This section looks for the strain along the line at right angles to a shortest lattice vector under uniaxial stress that brings the minimum direct gap of GaInSe2 (single layer) to 1.462 eV within 0.009 eV. Each run is a PBE calculation in GPAW 26.7.0. Calculations are limited to this set: -1.6, -0.8, 0, +0.8 and +1.6 %.

Our starting point is 0 %, with a result of 1.519 eV. Too high so far. To see which way the value moves, we try -1.6 % and get 1.587 eV.

A linear estimate from the last two runs points to about +1.34 %. We take +1.6 %, the closest available setting, and get 1.409 eV. Fitting a straight line to the last two points gives about +0.65 %. The closest setting we can use is +0.8 %, with a result of 1.464 eV. The result lies within the tolerance, which completes the search.